Target: a density of 3.3 g/cm³, within 0.4 g/cm³. Candidates: 12 crystals of space group Pm. Each is calculated in turn with PBE in VASP. The table lists the mean atomic mass of all candidates, known beforehand.

```
candidate    mean atomic mass (u)
NiPt3Si3Ge                  100.1
HfCo2NiSi4                   58.4
Ni2Pt6Si3Ge                 120.4
Ga2Hg3Pt3                   165.8
Mg3In3Ge2                    70.3
ScGa2InN4                    44.4
K4Si9Sn3P12                  40.6
Zn3HgTeSe2S                  89.3
In2AgAu5O4                  115.5
Al3InAsPN2                   41.2
Ga2Cd3Pt3                   132.7
Al3InAs2P2                   50.9
```

Earlier results for crystals of space group Pm show that a higher mean atomic mass mostly goes with a higher density. This guides the choice. The first candidate is In2AgAu5O4. Its density is 9.6 g/cm³. This is too high. The next candidate is Al3InAs2P2, whose mean atomic mass is lower, at 50.9 u. It gives 3.6 g/cm³. That matches 3.3 g/cm³. Search done after two runs.